## Adjusting biaxial strain in the (010) plane to reach a set volume per atom for Hf2Ti5IrSi8 (Pm)

The volume per atom of Hf2Ti5IrSi8 (Pm) is to be brought to 15.752 Å³ (tolerance 0.030 Å³) by varying the biaxial strain in the (010) plane. Each run uses r2SCAN in the unnamed plane-wave code. Only the following settings are open for runs: 0, +1.2, +2.4 and +3.6 %.

Starting at 0 %, the result is 15.112 Å³. With the value too low, +1.2 % is taken next, since stretching a crystal usually gives it more volume. Obtained: 15.328 Å³. The last two runs, joined by a straight line, put the target near +3.6 %. At +3.6 %, the nearest setting, the result is 15.758 Å³. The target was 15.752 Å³, and this result is within tolerance. Done.